The aim here is to find the biaxial strain in the (001) plane at which the volume per atom of Cu2ZnSnSe4 (I-4) reaches 22.415 Å³, within 0.020 Å³. This is done with calculations using PBEsol in Quantum ESPRESSO. Calculations can only be carried out at the following settings: -2.25, -1.5, -0.75 and 0 %.

Starting at 0 %, the calculated value is 22.631 Å³.

At this stage the value is too high. Since stretching a crystal usually gives it more volume, the search moved to −1.5 %, and the calculation there gave 22.408 Å³.

With this value inside the tolerance, the search is finished.

If the runs are interpolated, the setting for exactly 22.415 Å³ comes out as about −1.453 %.